**Finding the biaxial strain in the (001) plane that gives Ni5Au2 (C2/m) a chosen density of states near the Fermi level**

For Ni5Au2 (C2/m), I searched for the biaxial strain in the (001) plane that gives a density of states near the Fermi level of 1.680 states/eV per atom within 0.006 states/eV per atom, using calculations with PBE in VASP. The settings available to me were -3, -2, -1 and 0 %, and no others.

My first run, at 0 %, gave 1.711 states/eV per atom. I began with the extreme setting, but the value it gave was too high. All remaining settings lay on one side of it. With −2 % I obtained 1.639 states/eV per atom. The straight line through the two most recent points meets the target at about −0.9 %, so I chose −1 % as the nearest possible setting. This gave 1.681 states/eV per atom. The result is within the tolerance, which ended the search after three runs.